The task is to find the biaxial strain in the (001) plane at which B2SbAs (P-4m2) has a maximum zone-centre phonon frequency without LO shift of 645.11 cm⁻¹, to within 3.00 cm⁻¹. The calculations use PBE+D4 in VASP. The choice of settings is limited to 0, +1.2, +2.4 and +3.6 %.

The first run, at 0 %, gives 681.73 cm⁻¹. The first result, taken at an end of the range, was too high. This leaves only one direction open. Running with +2.4 % gives 651.78 cm⁻¹.

Still on the same side of the target, we go on to +3.6 %. This gives 636.43 cm⁻¹. Between the neighbouring settings +2.4 % and +3.6 % the result passes the target of 645.11 cm⁻¹, yet neither falls within the tolerance. The closer one is +2.4 %, at 651.78 cm⁻¹. By linear interpolation the target would be reached at about +2.9 %.